### Adjustment of pressure to meet a mean nearest-neighbour distance specification for Co2NiSi6 (P-3m1)

To find the pressure that brings the mean nearest-neighbour distance of Co2NiSi6 (P-3m1) to 2.2768 Å (within 0.0010 Å), a series of PBEsol calculations was run in VASP. Only the following settings can be checked: 0, 2, 4, 6 and 8 GPa.

A first calculation at 0 GPa returns 2.2849 Å. So far the value is too high, and pressure usually brings the atoms closer together. On that basis 4 GPa is next. Outcome: 2.2701 Å.

Drawing a straight line through the last two results puts the target near 2.2 GPa. At 2 GPa, the nearest setting available, the result is 2.2773 Å. That meets the target: at 2 GPa, the result is 2.2773 Å, after three runs in total.